The aim is to find the biaxial strain in the (11-20) plane that brings the density of ZnSnO3 (R3c) to 6.991 g/cm³, to within 0.010 g/cm³. Each run is a calculation with rigid-ion Morse in LAMMPS. Calculations are available only at 0, +1, +2 and +3 %.

A first run at +2 % yields 6.815 g/cm³.

So far the value is too low. It is known that stretching a crystal usually lowers its density, and this points to 0 % as the next setting. The calculation there gives 6.989 g/cm³. This meets the target of 6.991 g/cm³ within the tolerance, which ends the search.